Search over biaxial strain in the (0001) plane for a chosen mean nearest-neighbour distance of BaZnO2 (P3_121)

Rigid-ion Morse calculations in LAMMPS 22 Jul 2025 are used to find the biaxial strain in the (0001) plane at which BaZnO2 (P3_121) has a mean nearest-neighbour distance of 2.1308 Å, to within 0.0009 Å. Only the settings -0.75, 0, +0.75 and +1.5 % are open for runs.

At +1.5 % the calculation gives 2.1481 Å. The last result is too high, and stretching a crystal usually moves its atoms apart. The next run therefore uses +0.75 % and gives 2.1432 Å.

On a straight line through the last two runs, the target falls at about -1.15 %. The run at -0.75 %, closest to that, gives 2.1307 Å. This meets the target within the tolerance, and no further runs are needed.

Each run from the text above is listed below in the sequence in which it was done.

| strain (%) | mean nearest-neighbour distance (Å) |
|---|---|
| 1.5 | 2.1481 |
| 0.75 | 2.1432 |
| -0.75 | 2.1307 |